Determination of the biaxial strain in the (001) plane that gives PtS (P4_2/mmc) a specified band gap

The search concerns PtS (P4_2/mmc) and asks which biaxial strain in the (001) plane brings its band gap to 0.868 eV, within 0.005 eV. The answer is obtained from r2SCAN calculations in Quantum ESPRESSO. The crystal structures had been relaxed with PBEsol beforehand. Calculations are available only at -2, -1, 0, +1 and +2 %.

Initially, a run is made at +1 %. It returns 0.859 eV. Since the result falls short of the target and the direction of the dependence is not yet known, a further run follows at −1 %. The result there is 0.803 eV. The last step moved the value away from the target. The next run is therefore made on the other side, at +2 %, and gives 0.871 eV. This lies within the tolerance, and no further runs are required. If interpolated between the runs, a value of exactly 0.868 eV is obtained at approximately +1.75 %.